The task is to find the biaxial strain in the (0001) plane at which BN (P6_3/mmc) has a band gap of 4.67 eV, within 0.01 eV. The calculations use HSE06@PBE in GPAW 26.7.0. The geometries come from an earlier relaxation with rev-vdW-DF2. The available settings are limited to -0.75, 0, +0.75 and +1.5 %.

The first run is at 0 % and gives 4.77 eV.

The value is above the target. With one point the direction is unknown. A second run at +0.75 % gives 4.71 eV.

By a straight line through the last two results, the target lies at about +1.25 %. The nearest setting available is +1.5 %. There the result is 4.65 eV.

The search ends without a match. Between the neighbouring settings +0.75 % and +1.5 %, the results bracket 4.67 eV. Neither is close enough. The best is +1.5 %, with 4.65 eV. A straight line puts the target at about +1.25 %.